Which of the 15 crystals that contain aluminium reaches a band gap of 0.922 eV, within 0.100 eV, follows from calculations with PBE in VASP 6.6.1, run for one candidate at a time. A separate method, PBEsol, supplies the relaxed crystal structures used here. The candidates and their known mean atomic masses are as follows.

```
candidate	mean atomic mass (u)
Al2Ga3InAs2N4 (P1)	48.65
Al2CO (P-6m2)	20.49
AlGa3In2Sb6 (Cm)	99.70
AlInCu2O4 (R-3m)	41.61
AlPtMo6 (Pm-3)	99.72
GaAlAs2 (Pm)	61.64
AlGaIn2As4 (Pm)	78.25
HfNbAlC (P-3m1)	77.60
Al2CuRh (C2/m)	55.10
AlGa2As3 (P-4m2)	65.20
LiAl2AuPd4 (R-3m)	85.44
Al2GaInS6 (Cm)	43.09
BaHfAl2O6 (R32)	46.58
Al3GaIn4As8 (I-4m2)	75.58
KAlAgF5 (Pmmm)	33.62
```

In earlier results for crystals that contain aluminium, the band gap is mostly smaller when the mean atomic mass is higher. The candidates are chosen with this in mind.

LiAl2AuPd4 comes first and gives 0.000 eV.

Since the value lies below the target, the search picks AlGa2As3, whose mean atomic mass of 65.20 u is lower. It gives 0.822 eV.

This matches the target of 0.922 eV, and the search ends after two runs.